The aim here is to find at which pressure the volume per atom of Ga2TeSe (P-6m2) comes to 25.338 Å³, within 0.100 Å³. I answer this with LDA calculations in GPAW. Calculations can be carried out only at the following settings: 0, 1, 2, 3 and 4 GPa.

I started the search at 0 GPa, which gave 26.148 Å³. It is known that pressure lowers the volume per atom. As my value so far was too high, I moved to 2 GPa, where the calculation gave 24.758 Å³. A linear estimate from the last two runs places the target near 1.2 GPa. I therefore ran at 1 GPa, the closest setting available, and obtained 25.355 Å³. This is close enough to 25.338 Å³ to fall within the tolerance, so no further runs were needed.